We wish to identify which of 10 crystals of space group P6_3/mmc comes within 20.0 cm⁻¹ of a maximum zone-centre phonon frequency without LO shift of 780.5 cm⁻¹. Each candidate is calculated separately in VASP 6.6.1 with r2SCAN. Before we begin, it is helpful to see the bulk modulus of each candidate. The values in the table come from earlier calculations.

```
candidate  bulk modulus (GPa)
MoB2                   293.90
ScN                    171.04
Ag                     103.69
TiN                    237.83
TaC                    268.41
YN                     137.65
CsHgSb                  23.05
KHgSb                   23.96
Cu                     161.39
Pd                     185.48
```

It helps to know a trend seen in earlier results for crystals of space group P6_3/mmc: a higher bulk modulus usually comes with a higher maximum zone-centre phonon frequency without LO shift. We rely on this trend when picking candidates.

A first calculation is made for Cu. The result is 253.7 cm⁻¹. Because this is too low, the next run is for MoB2, a crystal with a higher bulk modulus (293.90 GPa). It yields 768.1 cm⁻¹. This crystal therefore meets the target of 780.5 cm⁻¹, and the search is complete. It took two runs.